# A crystal with a chosen mean nearest-neighbour distance among crystals that contain selenium

The question is which of 13 crystals that contain selenium has a mean nearest-neighbour distance of 2.67 Å, to within 0.02 Å. We answer it with PW91 calculations in VASP, one candidate at a time. Each candidate's mean atomic mass, known in advance, appears in the table below.

```
candidate,structure,mean atomic mass (u)
MgCdSeS,R3m,62
GaAuSe2,P3m1,106
GaAuSeS,I2_12_12_1,94
Pb3TeSe2,P-3m1,151
MgPbSe2,R-3m,97
Li2TaNbSe6,R3,76
KIn2AgSe4,I-4,87
ZnSe,zinc blende,72
SnPb2Se3,P-3m1,128
Mg2SeS,F-43m,40
Zn4SnTe4Se,P4mm,97
TiSe,CsCl type,63
HfSe2,P4_2/nmc,112
```

Among crystals that contain selenium, a higher mean atomic mass mostly goes with a larger mean nearest-neighbour distance in earlier results. We use this trend to choose the next candidate.

Starting with GaAuSeS, we find a mean nearest-neighbour distance of 2.41 Å. Since the result is too low, the next candidate has a higher mean atomic mass. For SnPb2Se3 (128 u), we obtain 3.07 Å. The last two results place the target at a mean atomic mass of about 107 u on a straight line. Nearest among the remaining crystals is GaAuSe2 (106 u), which gave 2.51 Å. The straight line through the last two results meets the target at a mean atomic mass of about 112 u, so HfSe2, with 112 u, comes next. It gives 2.67 Å. With this result, the search finds the crystal that matches the target of 2.67 Å.